We want to know at which biaxial strain in its plane the minimum direct gap of LaBiS2O (single layer) comes to 1.41 eV, give or take 0.01 eV. The calculations were done with HSE06@PBE in GPAW. Before these calculations, the structures had been relaxed with PBE. Keep in mind that we can run it at 0, +1, +2 and +3 %, and at no other setting.

At 0 %, the first calculation gave 1.31 eV. The first run was at one end of the available settings, and its result came out too low. That leaves only the settings on one side, so the next run used +1 %, which gives 1.34 eV. Drawing a straight line through the last two results puts the target at roughly +3.3 %. The closest setting I could use was +3 %, and it gave 1.41 eV. This result is close enough to 1.41 eV, so no further runs are needed. The search took three runs in total.